Target: a strain normal to the plane of −1.224 % ± 0.300 % for Hg2SeS (P3m1). Runs with LDA in SIESTA 5.4.2 vary the biaxial strain in the (0001) plane until the target is met. Runs are possible only at -2.4, -1.2, +1.2 and +2.4 %.

At −1.2 %, the first result is 1.430 %. Because a crystal that is stretched in a plane usually gets thinner across it, a value that is too high calls for a step toward +2.4 %. That run yields −2.777 %. The last two runs, joined by a straight line, point to about +1.1 %. The next run, at +1.2 %, the nearest available setting, gives −1.383 %. That is within the tolerance. The search ends after three runs.